Which of 11 crystals that contain sulfur has a maximum zone-centre phonon frequency without LO shift of 286 cm⁻¹, within 8 cm⁻¹? This is answered by calculating the maximum zone-centre phonon frequency without LO shift of one candidate at a time, with PET-MAD-S 1.6+D3(BJ) in UPET 0.3.1.

The following table collects the volume per atom of the candidates, as found in earlier calculations.

| candidate | volume per atom (Å³) |
|---|---|
| AlPS4 (P-42c) | 24.18 |
| In8Te3Se3S2 (Pm) | 30.77 |
| TiPtS4 (P2/m) | 19.04 |
| InBi3Se3S3 (R3m) | 26.36 |
| Zn2Cd2SeS3 (Pmm2) | 22.74 |
| Hg3SeS2 (P3m1) | 26.85 |
| GaInSeS (R3m) | 25.21 |
| ZrPtSe2S2 (Pm) | 22.17 |
| ZrHfTi2S8 (P3m1) | 20.81 |
| Ag3PS4 (I-42m) | 21.32 |
| ZrHf2Se3S3 (P3m1) | 23.91 |

Within crystals that contain sulfur, previous results show an opposite trend between the two properties: as the volume per atom increases, the maximum zone-centre phonon frequency without LO shift mostly decreases. The next candidate is chosen with this in mind. AlPS4 is calculated first, with a result of 591 cm⁻¹. That is above the target. The next candidate therefore has a larger volume per atom: In8Te3Se3S2, at 30.77 Å³, which gives 285 cm⁻¹. The search stops here, since this crystal is the one that was looked for.